To find where the volume per atom of Al2SbP (P-4m2) equals 23.854 Å³ within 0.060 Å³, we vary the pressure and calculate each setting with SCAN in GPAW. We compute this quantity only at 0, 1, 2 and 4 GPa.

The search begins at 4 GPa, which yields 23.265 Å³. The value so far is too low. Since pressure lowers the volume per atom, the next run uses 1 GPa, which gives 24.145 Å³.

Drawing a straight line through the two latest results places the target at about 2.0 GPa. At the nearest setting, 2 GPa, we find 23.833 Å³. This result lies within the tolerance, and the search ends.